### Locating the thickness of a film with (001) faces at which ThGeO4 (I4_1/a) attains a target electron affinity

This study identifies, by calculation, the thickness of a film with (001) faces required for the electron affinity of ThGeO4 (I4_1/a) to equal 3.037 eV within 0.003 eV. All runs use PBEsol as implemented in the unnamed code. Runs are available exclusively at 5.7, 8.6, 11.5 and 14.3 Å, and no intermediate settings were examined.

A first run is performed at 11.5 Å and gives 3.031 eV. As the result lies below the target and the direction of change is not yet known, a second calculation is carried out at 8.6 Å. It gives 3.020 eV. Since the last step led away from the target, the search moves to the other side, at 14.3 Å, where the value is 3.038 eV. Agreement with 3.037 eV is thus achieved within the tolerance, concluding the search after three runs.